**Searching for a wanted mean nearest-neighbour distance across crystals of space group P6/mmm**

Which of these 13 crystals of space group P6/mmm has a mean nearest-neighbour distance of 2.223 Å, to within 0.040 Å? To find out, we calculate the mean nearest-neighbour distance for one candidate at a time, using PBE in VASP. We already know the mean atomic mass of every candidate. It is shown in the table below.

```
candidate,mean atomic mass (u)
CaZn2Pd3,81.7
LiHgC12,25.1
LaZn5,77.6
KFe2Hg9,163.0
WS3,70.0
Mg2WB6,33.0
FeSi,42.0
CaZrIr6Si4,116.4
Ta,180.9
LuCo3B2,62.2
KNi2Hg9,163.5
CaMg10Cd,33.0
Cd,112.4
```

Earlier results for crystals of space group P6/mmm show that those with a higher mean atomic mass mostly have a larger mean nearest-neighbour distance as well. We can use this to guide our choice among the candidates. Our first choice is LiHgC12, and the calculation gives 1.701 Å. Since the value is too low, a crystal with a higher mean atomic mass is chosen next. This is CaZn2Pd3, with 81.7 u, and it gives 2.687 Å. Joining the last two results with a straight line points to a mean atomic mass near 55.1 u. We choose LuCo3B2, whose mean atomic mass of 62.2 u is closest, and get 2.207 Å. LuCo3B2 meets the target with 2.207 Å. The search took three runs.